### Finding the pressure that gives Zn2GeSnO6 (R3) a set volume per atom

We want the pressure at which the volume per atom of Zn2GeSnO6 (R3) reaches 9.654 Å³, within 0.040 Å³. Rigid-ion Morse calculations in LAMMPS answer this. Our data set gives results at 0, 4, 8, 12 and 16 GPa only.

We start at 8 GPa. The result is 10.012 Å³. Physics points the way here: pressure lowers the volume per atom. With the value too high, we pick 16 GPa. The result is 9.674 Å³. This lies within the tolerance of the target, so the search ends.